The aim was to identify the pressure at which Au2P3 (C2/m) has a volume per atom of 18.26 Å³, within 0.05 Å³. To this end, PET-OMat-S calculations were carried out with UPET. The available settings are restricted to 0, 1.5, 3, 4.5 and 6 GPa.

A first run at 0 GPa gave 19.36 Å³. The value obtained so far was too high. Since pressure lowers the volume per atom, the search moved to 3 GPa, which gave 18.71 Å³.

A linear estimate from the previous two runs suggests 5.1 GPa. Accordingly, 4.5 GPa was chosen as the nearest available setting, yielding 18.43 Å³. A straight line through the last two runs reaches the target at about 5.4 GPa. The nearest available setting, 6 GPa, gave 18.17 Å³. Although the target of 18.26 Å³ is bracketed by the results for the neighbouring settings 4.5 GPa and 6 GPa, both deviate from it by more than the tolerance. The best agreement is found for 6 GPa, with 18.17 Å³. By linear interpolation, the target would be reached at roughly 5.5 GPa.